Finding a crystal of chosen effective electron mass among crystals that contain nitrogen

Target: an effective electron mass of 0.42 mₑ, within 0.01 mₑ, among 8 crystals that contain nitrogen. Each candidate is calculated in turn using r2SCAN in Quantum ESPRESSO 7.5. Structures come from an earlier relaxation with PBE+D3(BJ).

The band gap of each candidate, from earlier calculations, is listed below.

```
candidate,structure,band gap (eV)
AlB5P3N3,Cm,0.659
ZrIN,Pmmn,1.744
KH2N,P4_2/ncm,3.030
ZrTi3N4Cl4,Cmm2,1.198
LiH2N,P4_2/ncm,3.974
HfTi3N4Cl4,Cmm2,1.155
NaH2N,P4_2/ncm,3.022
AlB3PN3,Pmm2,1.672
```

Earlier results suggest that, within crystals that contain nitrogen, the effective electron mass is mostly smaller where the band gap is larger. This informs the next choice. First comes HfTi3N4Cl4. Its effective electron mass is 0.50 mₑ. As the value is above the target, KH2N is chosen next for its larger band gap of 3.030 eV. It yields 0.42 mₑ. The result is close enough to the target, and the search among crystals stops here.